For HfN (rock salt), the pressure is sought that gives a density of 13.85 g/cm³, with a tolerance of 0.02 g/cm³. All runs use PBE in SIESTA. The protocol allows calculations at 0, 2, 4, 6 and 8 GPa and at no intermediate or further settings.

First setting: 0 GPa. Result: 13.53 g/cm³.

The current result is too low. It is known that pressure raises the density, so the search moves to 4 GPa, where the value is 13.74 g/cm³.

A straight line through the last two runs reaches the target at about 6.1 GPa. The nearest available setting is 6 GPa, which gives 13.84 g/cm³.

With 13.84 g/cm³, the run at 6 GPa satisfies the target, so the search stops here after three runs.